### Tuning the lattice parameter b of Co4B3 (C2/c) by pressure

The question was at which pressure the lattice parameter b of Co4B3 (C2/c) reaches 4.870 Å, within 0.002 Å. We answered it with CHGNet 0.3.0 calculations in the chgnet package. Only the settings 0, 2.5, 5, 7.5 and 10 GPa were available for the runs.

Starting at 0 GPa, we obtained 4.921 Å. Because pressure usually shortens the lattice parameters and the last result was too high, the next setting followed directly: 5 GPa. Its run gave 4.877 Å. The last step went the right way but not far enough, so the next run was at 10 GPa, further on. It gave 4.864 Å. The last two runs, joined by a straight line, pointed to about 7.7 GPa. The next run was at 7.5 GPa, the nearest available setting, and gave 4.874 Å. Results for 7.5 GPa and 10 GPa, two neighbouring settings, enclosed the target of 4.870 Å. Both lay outside the tolerance, so the search stopped without a match. Of the two, 7.5 GPa was closer with 4.874 Å, and a linear estimate put the target at about 8.5 GPa.